Calculations with PET-OMAD-S, run in UPET 0.3.1, are used to find the biaxial strain in the (11-20) plane that gives Li2TaNbO6 (R3) a density of 5.938 g/cm³ within 0.009 g/cm³. The available settings are limited to 0, +0.75, +1.5 and +2.25 %, and no runs can be made at other values.

A first run is made at +2.25 %. It gives 5.884 g/cm³.

The value obtained is too low. Physically, stretching a crystal usually lowers its density. The search accordingly proceeds to +0.75 %, with a result of 6.005 g/cm³.

Drawing a straight line through the last two results places the target at about +1.58 %. The run is made at +1.5 %, the nearest setting, and gives 5.944 g/cm³.

This agrees with the target of 5.938 g/cm³ within the tolerance. The search stops.